Goal: find which of 12 crystals of three elements has a transverse speed of sound of 2.9 km/s, within 0.1 km/s. We calculate the transverse speed of sound one candidate at a time with GFN1-xTB in tblite 0.8.0. The table below gives the mean atomic mass, known in advance, for each candidate.

| candidate | mean atomic mass (u) |
|---|---|
| Al4AsP3 (Cm) | 34.47 |
| Cu3AuCl4 (I4/mmm) | 66.18 |
| Si3Ge5Sn2 (I-4m2) | 68.48 |
| Ga4SbAs3 (Amm2) | 78.18 |
| AlIn3P4 (P-4m2) | 61.92 |
| Ga7As3P4 (R3m) | 59.77 |
| GaAlAs2 (P-4m2) | 61.64 |
| GeSnC8 (R3m) | 28.74 |
| AlGa4As5 (R3m) | 68.05 |
| Si2Ge2Sn (Cm) | 64.03 |
| Al7As5P2 (R3m) | 44.67 |
| Si5Ge4Sn3 (P3m1) | 65.59 |

The choice follows a trend from earlier results: in crystals of three elements, the mean atomic mass and transverse speed of sound mostly move in opposite directions, so a higher mean atomic mass points to a lower transverse speed of sound. First candidate: Al4AsP3. Its transverse speed of sound comes out at 3.6 km/s. Since the value is too high, we try Al7As5P2, which has a higher mean atomic mass (44.67 u). Result: 3.0 km/s. This crystal fits 2.9 km/s, so the search closes after two runs.